We search 11 crystals that contain hafnium for a crystal with a formation energy of -3.541 eV/atom, accepting deviations up to 0.100 eV/atom. Each candidate is calculated separately with r2SCAN in VASP. Earlier calculations provide the mean nearest-neighbour distance for every candidate, and these values are collected in the table below.

```
candidate,structure,mean nearest-neighbour distance (Å)
HfSnC2,P-4m2,2.18
KHf2InO6,P4/mmm,2.18
Sr2HfTiO6,Amm2,2.09
HfNb2N3,P4/mmm,2.20
BaSrHfNbO6,F-43m,2.21
HfNb2V2N5,R3m,2.14
Mg2HfTiO6,Fm-3m,2.09
HfAl2O5,Cmcm,1.88
HfCdN2,I4_1/amd,2.21
Hf5Ge2SnC2,R3m,2.37
HfTa2Nb2Ge5,R3m,2.61
```

The choice of candidate follows a trend seen in earlier results for crystals that contain hafnium: where the mean nearest-neighbour distance is larger, the formation energy is mostly higher as well.

The search starts with Mg2HfTiO6, whose formation energy is calculated to be -2.840 eV/atom. The result is above the target, so we continue with HfAl2O5, a candidate with a smaller mean nearest-neighbour distance (1.88 Å), and obtain -3.489 eV/atom. With this value inside the tolerance, the crystal sought has been found, and the search ends after two runs.